The density of TiCoNi2Ge4 (Pm) as a function of biaxial strain in the (100) plane

The question taken up next concerns TiCoNi2Ge4 (Pm): which biaxial strain in the (100) plane gives it a density of 7.53 g/cm³, to within 0.01 g/cm³? It is settled by calculations with PET-OMAD-S in UPET 0.3.1. Calculations are available at 0, +1, +2 and +3 % and at no other settings.

We begin at +1 %, where the calculation yields 7.62 g/cm³. So far the result is too high. It is known that stretching a crystal usually lowers its density, and this points the search toward +3 %. The value there is 7.52 g/cm³.

This lies within the tolerance of the target, and the search ends after two runs. Between the calculated points, interpolation gives about +2.80 % as the setting for exactly 7.53 g/cm³.